The aim was to find, among 13 crystals that contain aluminium, a crystal whose effective hole mass is 0.97 mₑ to within 0.03 mₑ. Each candidate was calculated separately using PBEsol in the unnamed plane-wave code. Earlier calculations provide the minimum direct gap for every candidate, as shown in the following table.

| candidate | structure | minimum direct gap (eV) |
|---|---|---|
| AlGa4As3P2 | I-4m2 | 1.18 |
| YAlInN3 | P3m1 | 1.91 |
| Al2Ga3InAs4P2 | P1 | 0.99 |
| Al4CdAs4Te | R3m | 0.73 |
| Al3GaIn2P6 | P-4m2 | 1.54 |
| AlGa2AsP2 | C222_1 | 1.36 |
| YAlO3 | Imma | 4.36 |
| Al2GaInSbAs3 | P1 | 0.35 |
| Ba3AlAs3 | Cmce | 0.63 |
| AlGaSbAs | R3m | 0.39 |
| LaAl2AsO6 | R32 | 1.20 |
| AlGa4P5 | R3m | 1.73 |
| NaMg2AlTe4 | I-42m | 2.15 |

The choice of the next candidate is guided by earlier results for crystals that contain aluminium, in which a larger minimum direct gap mostly coincided with a larger effective hole mass.

For the first candidate, AlGa2AsP2, the effective hole mass comes out as 0.21 mₑ. The value is too low. Moving to a larger minimum direct gap, the next candidate was NaMg2AlTe4, with 2.15 eV, and it gave 0.43 mₑ. A linear estimate from the last two points places the target near a minimum direct gap of 4.09 eV. The closest remaining candidate is YAlO3, at 4.36 eV, which yielded 0.97 mₑ. At 0.97 mₑ, YAlO3 satisfies the target of 0.97 mₑ, after three runs in total.